# Selecting a crystal from films with (010) faces by its density of states near the Fermi level

Here 15 films with (010) faces are screened for a density of states near the Fermi level of 0.52 states/eV per atom, within 0.03 states/eV per atom. The density of states near the Fermi level of each candidate is computed separately with PBE in Quantum ESPRESSO. Earlier calculations give the mean nearest-neighbour distance of every candidate. These values are collected in the table below.

```
candidate      crystal structure    film  mean nearest-neighbour distance (Å)
Cs2ZrAsP(010)               Immm   8.0 Å                                2.961
NbW2Mo3(010)                Amm2   6.8 Å                                2.707
ZrGe(010)                   Pnma   3.9 Å                                2.690
ZrTi3N4(010)                C2/m   7.7 Å                                2.036
W4Mo(010)                   Fmmm   9.0 Å                                2.689
CoAuSi2(010)              Pmn2_1   5.5 Å                                2.331
CuAsS(010)                  Pnma   7.7 Å                                2.259
ZrTiSi4(010)              P2_1/m   5.4 Å                                2.508
CoCuSiGe(010)             Pmn2_1  16.9 Å                                2.338
NiPtSiGe(010)             P2_1/m   7.2 Å                                2.331
NbV(010)                    Cmmm  18.6 Å                                2.659
TiMo(010)                   Cmmm   7.0 Å                                2.677
Zr2CoP(010)               P2_1/m   7.3 Å                                2.415
CaZnCd(010)                 Ima2   8.0 Å                                2.861
TaWMo(010)                  Fmm2   6.9 Å                                2.735
```

Within films with (010) faces, earlier results show a trend. Those whose mean nearest-neighbour distance is larger mostly have a density of states near the Fermi level that is higher. This trend guides which candidate is taken next. The search starts with W4Mo(010), which gives 0.81 states/eV per atom. The result is above the target. The next candidate, ZrTiSi4(010), has a smaller mean nearest-neighbour distance of 2.508 Å and gives 0.53 states/eV per atom. The target was 0.52 states/eV per atom, and this result lies within the tolerance. This crystal is therefore the one that was sought.